This entry tracks the search for the pressure that brings the lattice parameter c of NbRu (P4/mmm) to 3.3419 Å, within 0.0030 Å, using PBEsol calculations in Quantum ESPRESSO. We only have calculations at 0, 3, 6 and 12 GPa, so those are the settings to choose from.

The search begins at 0 GPa, with a result of 3.3666 Å. The value so far is too high. Since pressure usually shortens the lattice parameters, the next setting to try is 3 GPa, which gives 3.3526 Å.

The last two points, joined by a straight line, hit the target at about 5.3 GPa. At 6 GPa, the nearest setting on offer, the result is 3.3399 Å. That is within the tolerance, so the search stops here.